**A target effective hole mass among crystals that contain caesium**

Using LAK in VASP 6.6.1, we calculate the effective hole mass of 9 crystals that contain caesium one at a time until one comes to 0.18 mₑ, within 0.04 mₑ. Note for reference: the atomic positions and cells were relaxed with PBEsol before these calculations were run. The band gap of each candidate is known from earlier calculations and is listed below.

```json
[
  {"candidate": "Cs3I2Br (P4/mmm)", "band gap (eV)": 4.485},
  {"candidate": "CsSnI2Br (P4/mmm)", "band gap (eV)": 0.345},
  {"candidate": "Cs2Ge2I3Br3 (Cm)", "band gap (eV)": 0.523},
  {"candidate": "Cs3Sb2Cl9 (P321)", "band gap (eV)": 2.622},
  {"candidate": "Cs2Pt3Se2S2 (Fmm2)", "band gap (eV)": 1.741},
  {"candidate": "Cs2CdPbBr6 (Fm-3m)", "band gap (eV)": 2.597},
  {"candidate": "Cs2Pb2I3Br3 (Cmmm)", "band gap (eV)": 1.919},
  {"candidate": "Cs2GeSnI6 (R3m)", "band gap (eV)": 0.295},
  {"candidate": "CsSnBrCl2 (P4/mmm)", "band gap (eV)": 0.724}
]
```

In earlier results for crystals that contain caesium, candidates with a larger band gap have mostly had a larger effective hole mass, which points the search in a useful direction. The search begins with Cs2CdPbBr6, which gives 0.56 mₑ. To bring the value down, we pick Cs2Pb2I3Br3, whose band gap of 1.919 eV is smaller. This yields 0.19 mₑ. That matches 0.18 mₑ within the tolerance, so this crystal is the one sought, found after two runs.